Strain along [001] under uniaxial stress as a handle on the volume per atom of ZrTiN2 (P4/mmm)

Which strain along [001] under uniaxial stress gives ZrTiN2 (P4/mmm) a volume per atom of 11.312 Å³, within 0.020 Å³? Calculations with PBE in CP2K will tell us. Here the choice is fixed in advance: a run is possible at -1.5, 0, +1.5 and +3 % and at no other setting.

First we try 0 %, which gives 11.105 Å³. We are too low at this point. The physics helps here: stretching a crystal usually gives it more volume. So we move to +3 %, and that gives 11.319 Å³. That is within the tolerance, so we stop. If we interpolate between the runs, we'd hit exactly 11.312 Å³ at roughly +2.90 %.